This search looks among 10 crystals of space group P6_3/mmc that contain oxygen for one with a band gap of 2.540 eV, within 0.200 eV. Candidates are calculated one by one with LAK in VASP. Relaxation of the structures was done earlier, with PBEsol. All candidates have a known mean atomic mass. The table gives these values.

| candidate | mean atomic mass (u) |
|---|---|
| YAlO3 | 32.78 |
| KAuO | 84.02 |
| KCuO | 39.55 |
| CuScO2 | 35.12 |
| NaNbO2 | 36.97 |
| SiO2 | 20.03 |
| SrMnO3 | 38.11 |
| GaInO3 | 46.51 |
| GaBiO3 | 65.34 |
| YCuO2 | 46.11 |

We choose candidates using a trend in earlier results for crystals of space group P6_3/mmc that contain oxygen. In these, the band gap is mostly smaller when the mean atomic mass is higher. First, NaNbO2 is calculated. The result is 1.841 eV. This is too low, so the next candidate has a lower mean atomic mass: YAlO3, with 32.78 u. It gives 4.649 eV. By a linear estimate, the target needs a mean atomic mass of about 35.93 u. Among the remaining crystals, CuScO2 is closest at 35.12 u. Its result is 2.689 eV. This crystal is the one we looked for. The search ends here.